This search looks for a crystal among 15 crystals of space group C2/m whose density comes to 7.8 g/cm³, to within 0.3 g/cm³. Each is calculated in turn with PBEsol in VASP 6.6.1.

Candidates with their known mean atomic mass:

```
candidate	mean atomic mass (u)
Hf4SiGeN8	66.2
IrTe2	149.1
YAl2Cu3O6	35.8
YGa3Cu4O8	42.5
CuAu3Sn4	141.2
LiO	11.5
HfMo3N4	65.3
Ga2InN3	49.4
Y6AlGaN8	46.4
NbMo5N6	54.7
BaZrAl8	44.4
ZrSnO4	45.7
SnPb4Te5	158.6
Ti2Ta2Nb2C3	75.5
HfTi2MoO8	41.5
```

Among crystals of space group C2/m, earlier results link a higher mean atomic mass to a higher density in most cases. The search uses this to pick the next candidate.

Run 1, LiO: 2.2 g/cm³. The result is below target, so Ti2Ta2Nb2C3, with a higher mean atomic mass of 75.5 u, is next. It gives 9.3 g/cm³. From a linear estimate, the target lies at a mean atomic mass of about 62.0 u. HfMo3N4 has 65.3 u and yields 10.6 g/cm³. Against expectation, HfMo3N4 lands further from the target. So mean atomic mass is not the only factor. Result too high. Next candidate YAl2Cu3O6, mean atomic mass 35.8 u, lower than before. Result 5.2 g/cm³. A straight line through the last two results puts the target at a mean atomic mass of about 50.0 u. Closest remaining: Ga2InN3 (49.4 u), giving 7.7 g/cm³. That matches the target of 7.8 g/cm³, so this crystal is the answer. Search closed after five runs.